The aim is to find a crystal among 11 crystals with the cubic perovskite structure whose maximum zone-centre phonon frequency without LO shift is 310.6 cm⁻¹, accurate to 10.0 cm⁻¹. Candidates are run one at a time with PBE in Quantum ESPRESSO 7.5. From previous calculations, the volume per atom of each candidate is as follows.

| candidate | volume per atom (Å³) |
|---|---|
| TiGeO3 | 11.661 |
| CsPbCl3 | 37.537 |
| HfGeO3 | 13.751 |
| CsSrF3 | 22.403 |
| SrTaO3 | 13.411 |
| SrZrO3 | 14.494 |
| MgTlH3 | 13.172 |
| CsCaF3 | 19.187 |
| KCaF3 | 17.893 |
| RbZnF3 | 14.659 |
| YTiO3 | 11.733 |

For crystals with the cubic perovskite structure, previous results suggest that the maximum zone-centre phonon frequency without LO shift is usually lower when the volume per atom is larger. This steers the search.

1. For SrTaO3, the first candidate, the calculated maximum zone-centre phonon frequency without LO shift is 610.4 cm⁻¹.
2. Too high, then, so we look for a larger volume per atom and pick CsCaF3 (19.187 Å³). The result is 325.5 cm⁻¹.
3. This is above the target, so we move to a crystal with a larger volume per atom, namely CsSrF3 (22.403 Å³), which gives 317.6 cm⁻¹.

That makes this the crystal we were after, and the search is complete.